We need the biaxial strain in the (0001) plane that brings the minimum direct gap of KNbSe2 (P6_3/mmc) to 1.416 eV, within 0.009 eV. Runs are made with PBEsol in GPAW 26.7.0. Runs are possible at -3, -2, -1 and 0 % only.

At 0 %, the first calculation gives 1.236 eV. The first run used a setting at the end of the range. Its result was too low. Only settings on one side remain. The next run uses -2 %. It gives 1.392 eV.

The step was too small. Going further, to -3 %, gives 1.417 eV. That meets the target. -3 % gives 1.417 eV. The search took three runs. Interpolated estimate for exactly 1.416 eV: about -2.96 %.